For SnO2 (rutile), I searched for the compressive stress along x that brings the shortest interatomic distance to 2.064 Å ± 0.001 Å. All runs used r2SCAN in the unnamed plane-wave code. Calculations can be carried out at -5, 0, 1 and 2 GPa and at no other setting.

Starting point: 0 GPa, result 2.059 Å. With the value too low and only one run done, I chose 2 GPa as a probe. It gave 2.053 Å.

The last step went the wrong way, so I ran −5 GPa, on the other side. It gave 2.065 Å. The result lies within the tolerance of the target, so no further runs are needed. I estimate by interpolation that exactly 2.064 Å is reached at about −4.17 GPa.

The following table gives each run I performed, in the order in which it was done.

| stress (GPa) | shortest distance (Å) |
|---|---|
| 0 | 2.059 |
| 2 | 2.053 |
| −5 | 2.065 |